For PtGe2 (Pnnm), the thickness of a film with (100) faces is sought at which the density of states near the Fermi level comes to 0.636 states/eV per atom, with a tolerance of 0.008 states/eV per atom. Each run is a PBE calculation in CP2K. Calculations are available only at 5.8, 8.7, 11.7 and 14.6 Å.

At 14.6 Å, the starting point, the value is 0.441 states/eV per atom. A value that is too low at the extreme setting of the range leaves only one direction open. The search continued with 11.7 Å and obtained 0.508 states/eV per atom. This moved toward the target without reaching it. Continuing in the same direction to 5.8 Å gives 0.633 states/eV per atom. The target of 0.636 states/eV per atom is met at 5.8 Å, where the value is 0.633 states/eV per atom. The search required three runs.